Which strain along [110] under uniaxial stress gives the wanted volume per atom for AlN (rock salt)

Target: a volume per atom of 8.122 Å³ for AlN (rock salt), within 0.008 Å³. The setting to vary is the strain along [110] under uniaxial stress. All runs use rSCAN in GPAW. Only -3, -2, -1 and 0 % can be used. Other settings are not available for runs.

At 0 %, the first calculation gives 8.233 Å³. So far the result is too high. Since stretching a crystal usually gives it more volume, the search moves to -2 %. That run gives 8.120 Å³. This is within the tolerance. The search ends. Between the runs, interpolation places exactly 8.122 Å³ at roughly -1.96 %.